At which strain along [001] under uniaxial stress does the density of Cs2LiGaH4F2 (C2/m) reach 3.81 g/cm³, within 0.01 g/cm³? We answer this with PET-MAD-S 1.6 calculations in UPET. Our setup supports runs at -2, -1, 0, +1 and +2 % only.

A first run at −1 % returns 3.85 g/cm³. Because stretching a crystal usually lowers its density, a result that is too high points to 0 % as the next setting. That run gives 3.82 g/cm³. That is within the tolerance, which ends the search after two runs.